This search aimed to find, among 9 crystals of three elements, one whose formation energy came within 0.090 eV/atom of −2.849 eV/atom. Each candidate was calculated in turn with PBEsol using GPAW.

For each candidate, the mean nearest-neighbour distance from earlier calculations is collected in the table below.

<table>
<tr><th>candidate</th><th>structure</th><th>mean nearest-neighbour distance (Å)</th></tr>
<tr><td>FeCo2O4</td><td>spinel</td><td>1.9187</td></tr>
<tr><td>AlH2F</td><td>P4/mmm</td><td>1.7311</td></tr>
<tr><td>In4CuAu3</td><td>P2/m</td><td>2.7150</td></tr>
<tr><td>ZnSnTe3</td><td>R3m</td><td>2.8531</td></tr>
<tr><td>GeSn2Pb5</td><td>Pmm2</td><td>2.8192</td></tr>
<tr><td>Ti2SiO6</td><td>C2</td><td>1.7119</td></tr>
<tr><td>ZrPdSi2</td><td>Pmc2_1</td><td>2.5602</td></tr>
<tr><td>Sc3TlB</td><td>Pm-3m</td><td>2.5060</td></tr>
<tr><td>Sr2SO</td><td>R-3m</td><td>2.7221</td></tr>
</table>

Previous results for crystals of three elements indicated that the mean nearest-neighbour distance and the formation energy mostly rose together, with a larger mean nearest-neighbour distance usually meaning a higher formation energy. This informed the selection.

The search began with Sc3TlB, which gave −0.400 eV/atom.

This was too high, so a crystal with a smaller mean nearest-neighbour distance was tried next: Ti2SiO6, with a mean nearest-neighbour distance of 1.7119 Å. It gave −2.904 eV/atom.

This crystal therefore matched the target of −2.849 eV/atom, and the search was complete after two runs.